Here is how I looked for the biaxial strain in the (110) plane that brings the strain normal to the plane of Ba2TiSnO6 (P4/mmm) to -1.5 %, within 0.2 %. All runs used PBEsol in VASP. Runs are possible at -3, -1.5, +1.5 and +3 % and at no setting in between.

At -3 %, the first result was 2.2 %. With the current value too high, and given that a crystal that is stretched in a plane usually gets thinner across it, the sensible next step was -1.5 %. It produced 1.1 %.

The last two runs, joined by a straight line, point to roughly +2.0 %. I used +1.5 %, the closest available, and it gave -1.0 %. Moving further in the same direction, to +3 %, gave -1.8 %. Neither of the adjacent settings +1.5 % and +3 % gets within the tolerance, although -1.5 % lies between what they give. The best of them is +3 %, with -1.8 %. By linear interpolation the target would be reached at about +2.4 %, which is not one of the available settings.

Below is a table of all the runs described above, in the order I made them.

| strain (%) | normal strain (%) |
|---|---|
| -3 | 2.2 |
| -1.5 | 1.1 |
| 1.5 | -1.0 |
| 3 | -1.8 |